Finding the thickness of a film with (11-20) faces that gives MgCd3Te4 (R3m) its target minimum direct gap

At which thickness of a film with (11-20) faces does the minimum direct gap of MgCd3Te4 (R3m) hit 1.54 eV, within 0.03 eV? We find out by running PBEsol calculations in the unnamed plane-wave code. For this study, runs are limited to 4.6, 6.9, 9.2 and 11.5 Å, with nothing in between.

Our first run is at 6.9 Å. It comes out at 1.71 eV. Since the result is too high and a single run gives no direction, we add a run at 4.6 Å, which gives 2.18 eV. That moved away from the target, so we switch to the other side and try 11.5 Å. Result: 1.53 eV. That is inside the tolerance, so the search stops here after three runs.